The task is to find, among 15 crystals that contain tin, a crystal with a minimum direct gap of 3.867 eV, within 0.100 eV. Candidates are calculated one after another with PBE in CP2K.

For each candidate, the volume per atom has already been calculated. These values are collected in the following table.

```
candidate   structure  volume per atom (Å³)
Zr2HfSnO8        C222                  14.6
ZrTiPd2Sn2      P-4m2                  21.2
HfTi2SnO8          P2                  13.1
SnPb5Se2S4       C2/m                  27.8
Ge3Sn2Te5          Cm                  31.0
GeSnTeSe           Cm                  29.0
Sn3PO4F3           R3                  19.1
SiSn           P6_3mc                  28.2
HfSi2SnO8        Pmmm                  10.5
Zn2Sn2AsP3         C2                  24.2
BaCaSn2O6        Imm2                  14.3
Ge2SnTe3           Cm                  31.0
SnO2              R32                  27.1
SiSn3O8            P2                  11.3
CaLa2SnO6      P2_1/c                  14.9
```

Among crystals that contain tin, a larger volume per atom has mostly been found together with a smaller minimum direct gap in earlier results. The search makes use of this. The first candidate is SnO2, and its minimum direct gap comes out as 1.900 eV. Too low. We move to a smaller volume per atom and take CaLa2SnO6, whose volume per atom is 14.9 Å³. The result is 3.896 eV. The search ends with CaLa2SnO6: its value of 3.896 eV meets the target, after two runs in total.